Which of 16 crystals of two elements has a density of 13.9 g/cm³, within 0.5 g/cm³? We calculate the density for one candidate at a time, with PBEsol in the unnamed plane-wave code. The table gives the known mean atomic mass of each candidate.

```
candidate    structure  mean atomic mass (u)
SiO2            C222_1                 20.03
AgPd              R-3m                107.15
ZrO2          fluorite                 41.07
TaRu3         P6_3/mmc                121.04
CdSe          wurtzite                 95.69
MgF2            rutile                 20.77
ScN          rock salt                 29.48
Ta3Mo            Fm-3m                159.70
InP           P4_2/mnm                 72.90
MoB           I4_1/amd                 53.38
SnC7             P-43m                 25.35
CaF2          fluorite                 26.02
GaBi       zinc blende                139.35
Au2Sn           I4/mmm                170.88
RhP2            P2_1/c                 54.95
InAs       zinc blende                 94.87
```

Earlier results hold a useful hint for crystals of two elements. Those with a higher mean atomic mass tend to have a higher density. So the mean atomic mass guides the search. We start with InAs. The result is 5.6 g/cm³. This lies below the target. So we move to a higher mean atomic mass. Au2Sn has 170.88 u and gives 14.6 g/cm³. Linear estimate puts the mean atomic mass at about 164.97 u, so Ta3Mo (159.70 u) is next. It gives 15.7 g/cm³. Against the rule of thumb, Ta3Mo takes us away from the target. The mean atomic mass is not the only factor. The search continues. With the result above the target, we continue with TaRu3, whose mean atomic mass is lower at 121.04 u. It gives 14.0 g/cm³. The result is close enough to 13.9 g/cm³, and the search stops here.